**Finding a crystal with a specified formation energy among crystals that contain indium**

The search is for a crystal among 14 crystals that contain indium whose formation energy is -0.7516 eV/atom within 0.0300 eV/atom. Calculations with r2SCAN in VASP are done for one candidate at a time.

For each candidate, mean nearest-neighbour distance is already known from earlier calculations and is listed here:

```
candidate,mean nearest-neighbour distance (Å)
AlIn5N6 (R3),2.0433
GaIn4As5 (Cm),2.5845
AlInP2 (Cm),2.4085
Al3In2Sb5 (Imm2),2.7023
AlGa6InSb6As2 (Imm2),2.5950
KIn3Sb2Te2 (P-4m2),2.9062
In2Se3 (R-3m),2.8100
In2Pd (antifluorite),2.7727
GaIn4BSb6 (Cm),2.6346
In2CuSn3 (P6_3/mmc),2.8345
Sc2In2Sb3F3 (C2),2.4187
In2CdS4 (Ama2),2.4665
AlGaIn2S6 (R3),2.4209
In2SbP (R3m),2.6315
```

The choice was guided by a trend seen in earlier results for crystals that contain indium: a larger mean nearest-neighbour distance mostly comes with a higher formation energy. For AlGaIn2S6, taken as the first candidate, -0.8107 eV/atom is obtained. As the result is below the target, In2CdS4 was chosen next for its larger mean nearest-neighbour distance (2.4665 Å). This gives -0.7537 eV/atom. The result lies within tolerance, so this is the crystal being searched for.